The task is to find the strain along [11-20] under uniaxial stress at which Nb2MnCoSb2 (R3m) has a transverse strain of −0.4 %, within 0.1 %. The runs use PBE in VASP 6.6.1. The calculations can be done at -3, -1.5, +1.5 and +3 % and at no other setting.

At −3 %, the first run gives 1.0 %.

Because a crystal that is stretched in one direction usually shrinks across it and the current value is too high, the next setting to try is +1.5 %. This yields −0.4 %.

The result is close enough to the target −0.4 %. No further run is needed.